## Screening films with (111) faces by electron affinity

Among 13 films with (111) faces, we seek one with an electron affinity of 0.837 eV, allowing a deviation of 0.100 eV. Each candidate is calculated separately with r2SCAN, using GPAW. The table below shows the mean nearest-neighbour distance of every candidate, as known from earlier calculations.

| candidate | crystal structure | film | mean nearest-neighbour distance (Å) |
|---|---|---|---|
| CaF2(111) | – | 9 Å, F at the surface | 2.36 |
| Cs2TeCl6(111) | Fm-3m | 18.1 Å | 2.80 |
| Mg2Ge(111) | antifluorite | 14.7 Å | 2.73 |
| CaCl2(111) | fluorite | 7.6 Å | 2.90 |
| Na2S(111) | antifluorite | 15.1 Å | 2.81 |
| Mg2Si(111) | antifluorite | 7.3 Å | 2.71 |
| Rb2SnCl6(111) | Fm-3m | 5.8 Å | 2.66 |
| K2S(111) | antifluorite | 4.2 Å | 3.20 |
| Ba2Si(111) | antifluorite | 13.9 Å | 3.48 |
| Rb2S(111) | antifluorite | 4.5 Å | 3.37 |
| K2Te(111) | antifluorite | 4.8 Å | 3.52 |
| CdF2(111) | fluorite | 9.3 Å | 2.33 |
| Cu2O(111) | Pn-3m | 4.9 Å | 1.84 |

Earlier results for films with (111) faces show that those with a larger mean nearest-neighbour distance mostly have a smaller electron affinity, and this guided the choice of candidates.

Calculating Na2S(111) first yields an electron affinity of 1.191 eV. The result is too high. A crystal with a larger mean nearest-neighbour distance is chosen next, namely CaCl2(111), with 2.90 Å, and the calculation gives 1.881 eV. With CaCl2(111), the result moved the wrong way despite the rule of thumb, so other factors besides the mean nearest-neighbour distance play a part. The search is continued. Since the value lies above the target, the search moves to a larger mean nearest-neighbour distance and takes K2S(111) (3.20 Å), which yields 0.877 eV. That result matches the target of 0.837 eV, so this crystal is the one that was sought.